Screening oxygen-doped crystals for a target substitution energy

Which of 12 oxygen-doped crystals has a substitution energy of -2.47 eV, within 0.20 eV? To find out, we calculate the substitution energy of one candidate after another with PBE in Quantum ESPRESSO.

The table below gives the distance to the site's neighbours of the candidates, as obtained in earlier calculations.

| candidate | crystal structure | defect | mean distance to neighbours (Å) |
|---|---|---|---|
| V3CN2 | P-3m1 | O-doped, cell of 24 atoms | 2.204 |
| Sc3InN4 | Fmmm | O-doped, cell of 32 atoms | 2.331 |
| GaAl3N4 | Pm | O-doped, cell of 32 atoms | 2.027 |
| HfMoC | P3m1 | O-doped, cell of 27 atoms | 2.253 |
| Si3N4 | P6_3/m | O-doped, cell of 42 atoms | 1.817 |
| BN | wurtzite | O-doped, cell of 36 atoms | 1.679 |
| Ca2HN | P-3m1 | O-doped, cell of 36 atoms | 2.425 |
| TaMoN2 | P6_3/mmc | O-doped, cell of 32 atoms | 2.283 |
| AlGa2AsP2 | Imm2 | O-doped, cell of 30 atoms | 2.266 |
| Si5GeN8 | Pm | O-doped, cell of 28 atoms | 1.881 |
| Si2GeN4 | Pm | O-doped, cell of 28 atoms | 1.886 |
| Y2BBr2N | – | O-doped, sheet, cell of 24 atoms | 1.449 |

Earlier results for oxygen-doped crystals show that those with a larger distance to the site's neighbours mostly have a lower substitution energy. This guides the choice of the next candidate.

We start with O-doped Si2GeN4, which gives -0.09 eV. Since the value is too high, the next candidate is O-doped TaMoN2, with a larger distance to the site's neighbours of 2.283 Å. Its result is -1.06 eV. The result lies above the target. We therefore move to a larger distance to the site's neighbours and calculate O-doped Ca2HN (2.425 Å), which yields -3.16 eV. A straight line through the last two results places the target at a distance to the site's neighbours of about 2.378 Å. The closest remaining candidate is O-doped Sc3InN4 (2.331 Å), which gives -2.74 eV. The search ends here without a match. Based on the results so far and the rule that guided the search, the wanted crystal should have a distance to the site's neighbours between 2.283 Å and 2.331 Å, but none of the untried candidates falls in that range. The closest result came from O-doped Sc3InN4, at -2.74 eV.